### Search over share of Sc replaced by Y for a target formation energy in Sc5InN6 (C2/m)

Task for Sc5InN6 (C2/m): tune the share of Sc replaced by Y until the formation energy hits −1.3946 eV/atom, within 0.0060 eV/atom. All runs use PBE in GPAW 26.7.0. We can run the calculations only at 0, 40, 60, 80 and 100 %.

We start at 80 % and get −1.3763 eV/atom. Above target, direction unknown. Second run at 40 %: −1.4219 eV/atom. A straight line through the last two runs reaches the target at about 64 %. The nearest available setting is 60 %, and it gives −1.3905 eV/atom. The value is close enough to −1.3946 eV/atom, so the search closes after three runs.